## Adjusting the pressure until TiAl3 (I4/mmm) has the required maximum zone-centre phonon frequency without LO shift

The question is which pressure gives TiAl3 (I4/mmm) a maximum zone-centre phonon frequency without LO shift of 362.78 cm⁻¹, to within 2.00 cm⁻¹. I answered it with PBEsol calculations in VASP 6.6.1. Runs are only available at 0, 3, 6 and 9 GPa.

At 0 GPa the result is 350.11 cm⁻¹. The value from the first run, at the edge of the available settings, is too low. That leaves one direction only, and 3 GPa gives 363.26 cm⁻¹. That is close enough, so the search stops after two runs. For exactly 362.78 cm⁻¹, interpolation gives about 2.89 GPa.